## The density of CeGa6Pd (P4/mmm) as a function of biaxial strain in the (100) plane

In this example, runs with SevenNet-0 in SevenNet 0.13.0 are made at different settings of biaxial strain in the (100) plane until the density of CeGa6Pd (P4/mmm) lies within 0.010 g/cm³ of 7.323 g/cm³. Only the settings -3, -2, -1 and 0 % can be computed.

Starting at -1 %, the calculation gives 7.251 g/cm³. The current value is too low, and stretching a crystal usually lowers its density. Accordingly, -2 % is chosen next. It gives 7.300 g/cm³. The value moved toward the target without reaching it, so we continue to -3 %. The result is 7.357 g/cm³. The search ends without a match. Between the neighbouring settings -3 % and -2 % the result passes the target of 7.323 g/cm³, yet both results lie outside the tolerance. -2 % comes closest, at 7.300 g/cm³. Linear interpolation puts the target at about -2.4 %.